The question here is at which biaxial strain in the (001) plane the strain normal to the plane of V2O5 (P2_1/m) comes within 0.40 % of 2.67 %. I answered it with HSE06+D3(BJ) calculations in the unnamed code. My runs can be set up at -2.4, -1.2, +1.2 and +2.4 % and nowhere else.

At +2.4 %, the first run gives -2.64 %. The current value is too low. From physics, a crystal that is stretched in a plane usually gets thinner across it. The next setting is therefore +1.2 %, and there the value is -1.37 %.

Taking the last two runs and joining them by a straight line gives about -2.6 % for the target. Running -2.4 %, the closest available, gives 3.69 %. The linear estimate from the last two runs is about -1.7 %. I used -1.2 %, the nearest setting available, and it gives 1.69 %. Neither -2.4 % nor -1.2 % gives a result within the tolerance, although 2.67 % lies between the two, and no setting lies between them. I report -1.2 % as the closest, at 1.69 %. A straight line through both results meets 2.67 % at about -1.8 %.